**How the strain along [1-100] under uniaxial stress sets the uniaxial stress of Ga4AsN3 (P3m1)**

To find the strain along [1-100] under uniaxial stress for which the uniaxial stress of Ga4AsN3 (P3m1) equals -5.72 GPa within 0.50 GPa, we run a series of LDA calculations in VASP. The choice is restricted to the settings -3, -1.5, +1.5 and +3 %, since runs are possible at these values only.

We start at -1.5 %, which gives -3.07 GPa. So far the value is too high. Since more stretching needs more tensile stress, the next run moves to the side that this points to, with -3 %, and gives -6.03 GPa. With the result inside the tolerance around the target of -5.72 GPa, the search is complete.